The task was to identify, among 11 crystals that contain niobium, a crystal with a density of states near the Fermi level of 0.52 states/eV per atom ± 0.01 states/eV per atom. I calculated candidates one by one using PBEsol in SIESTA.

The table below gives the mean nearest-neighbour distance of each candidate, taken from earlier calculations.

| candidate | mean nearest-neighbour distance (Å) |
|---|---|
| HfNb3N4 (Pm-3m) | 2.21 |
| Nb4VC2N3 (P-6m2) | 2.19 |
| NbWMo2 (Heusler) | 2.75 |
| Nb3MoN4 (P-6m2) | 2.18 |
| TaNbWMo3 (Cmm2) | 2.73 |
| HfTaNb2N4 (P2/m) | 2.19 |
| NbV2Ga (Ama2) | 2.48 |
| Ta3NbWC5 (Imm2) | 2.21 |
| Nb2AsC (P6_3/mmc) | 2.33 |
| NbP (NiAs type) | 2.53 |
| Nb2PbC (P6_3/mmc) | 2.41 |

To choose among the candidates, I rely on earlier results for crystals that contain niobium, which show that those with a larger mean nearest-neighbour distance mostly have a higher density of states near the Fermi level.

I began with Ta3NbWC5, whose density of states near the Fermi level I calculated as 0.37 states/eV per atom. Since the value falls short of the target, I took Nb2AsC, whose mean nearest-neighbour distance is larger at 2.33 Å. The result was 0.37 states/eV per atom. The result is below the target. Next came Nb2PbC, with a larger mean nearest-neighbour distance of 2.41 Å, which gave 0.43 states/eV per atom. The two latest results, joined by a straight line, point to a mean nearest-neighbour distance of roughly 2.53 Å. I chose NbP, whose mean nearest-neighbour distance of 2.53 Å is closest, and got 0.42 states/eV per atom. Contrary to the rule of thumb, NbP lies further from the target. The mean nearest-neighbour distance is evidently not all that counts, and I went on with further candidates. To bring the value up, I picked TaNbWMo3, with a larger mean nearest-neighbour distance (2.73 Å), and got 0.51 states/eV per atom. This crystal is the one I was looking for.